This search seeks the strain along [010] under uniaxial stress at which the density of Ga8Te3Se3S2 (Cm) equals 4.904 g/cm³ within 0.005 g/cm³, computed with PBE+D3(BJ) in GPAW. The accessible settings are restricted to 0, +1.5, +3 and +4.5 %.

The first run, at 0 %, gives 4.941 g/cm³. With the value too high, the next step follows from physics: stretching a crystal usually lowers its density. Hence +1.5 %, giving 4.902 g/cm³. This is within tolerance of the target, and no further runs are needed. By interpolation, the value 4.904 g/cm³ itself corresponds to about +1.42 %.